Which of 15 crystals that contain indium has a bulk modulus of 155.12 GPa, within 4.00 GPa? To answer this, the bulk modulus is calculated for one candidate at a time with MACE-MPA-0 in MACE 0.3.16. The table below gives the formation energy of each candidate, taken from earlier calculations.

| candidate | structure | formation energy (eV/atom) |
|---|---|---|
| Ti4In2SiO | P-3m1 | −0.7871 |
| ScGaIn2O6 | P-6m2 | −2.2656 |
| In5AsP4 | I-4m2 | −0.2342 |
| YSc8InN10 | P-1 | −1.7014 |
| GaIn2As3 | P3m1 | −0.2568 |
| Al3In2As5 | C2 | −0.3763 |
| Sc2GaInO6 | Cm | −2.6881 |
| InBPN | Pmc2_1 | −0.1085 |
| In3AsPN | Cm | −0.0090 |
| Sc3Zn2InO8 | R-3m | −2.6985 |
| Li4In2CoCu | R3m | −0.1183 |
| TiInO3 | R3c | −2.3216 |
| Cr4InAuSe8 | F-43m | −0.4888 |
| In3NiAg | P3m1 | −0.0490 |
| In2NiCu2Au | P3m1 | −0.0359 |

Earlier results for crystals that contain indium show that those with a higher formation energy mostly have a lower bulk modulus. This trend, which holds for crystals that contain indium, guides the choice of candidates. The search starts with InBPN, which gives 88.87 GPa. Since the result falls short of the target, ScGaIn2O6 is chosen next for its lower formation energy of −2.2656 eV/atom. Its value is 151.70 GPa. This crystal matches the target within the tolerance and is the one sought.